The task is to determine the strain along [010] under uniaxial stress that brings the uniaxial stress of Ta3VN4O4 (Cm) to -8.6 GPa ± 0.8 GPa, by calculations with r2SCAN in VASP. The accessible settings are limited to -3, -1.5, +1.5 and +3 %.

At -1.5 %, the starting point, the result is -4.1 GPa. The value so far is too high. Since more stretching needs more tensile stress, the next setting is -3 %. It gives -8.2 GPa. With the target at -8.6 GPa, the result falls within the tolerance. The search therefore stops.